Screening crystals that contain carbon by longitudinal speed of sound

Using PET-OMAD-S in UPET, we calculate the longitudinal speed of sound of 11 crystals that contain carbon one at a time until one comes to 6.04 km/s, within 0.09 km/s.

The mean atomic mass needs no new calculation. The values for all candidates are these:

| candidate | structure | mean atomic mass (u) |
|---|---|---|
| TaW2CN2 | Amm2 | 98.11 |
| ZrAlC2 | P4/mmm | 35.56 |
| Si7C | Amm2 | 26.08 |
| Hf5CN4 | R-3m | 96.05 |
| TaNbC2 | P4/nmm | 74.47 |
| Ta2GeC | Immm | 111.64 |
| Hf2TaC3 | I4/mmm | 95.66 |
| Si6SnC3 | Cm | 32.33 |
| LuMgAlC2 | P-4m2 | 50.06 |
| Hf2TaC2N | P3m1 | 95.99 |
| Zr2HfCN2 | I4/mmm | 66.83 |

To choose the next candidate, we rely on a trend seen in earlier results for crystals that contain carbon: a higher mean atomic mass mostly comes with a lower longitudinal speed of sound.

Hf2TaC2N goes first, with a longitudinal speed of sound of 5.91 km/s. The result is below the target, so we pick a crystal with a lower mean atomic mass. Hf2TaC3, at 95.66 u, gives 5.99 km/s. This is the crystal we were looking for, and the search ends here.